## Thickness of a film with (11-20) faces needed to reach a target band gap in CdHgS2 (R3m)

The task is to find the thickness of a film with (11-20) faces at which CdHgS2 (R3m) has a band gap of 0.993 eV, to within 0.030 eV. The calculations use PBE in CP2K. The runs were limited to 4.2, 6.3, 8.4 and 10.5 Å, and any answer has to be chosen from among these settings.

At 6.3 Å, the starting point, the result is 1.311 eV. That lies too high. To learn which way the value moves, a second run is made at 4.2 Å. It gives 1.651 eV. That moved away from the target. We therefore turn to the other side and try 10.5 Å, obtaining 0.977 eV. This is close enough to 0.993 eV to stop, after three runs in total.